It is to be determined at which biaxial strain in the (010) plane the mean nearest-neighbour distance of ZrHfTi2Se8 (C222) reaches 2.554 Å, within 0.001 Å. This is answered by calculations with r2SCAN in VASP. No setting other than -2.25, -1.5, -0.75 and 0 % can be used in a run.

Starting at 0 %, the first result is 2.570 Å. The next setting is -1.5 %, since the value so far is too high and stretching a crystal usually moves its atoms apart. The run with -1.5 % returns 2.555 Å. This result is accepted as within the tolerance, and the search is concluded.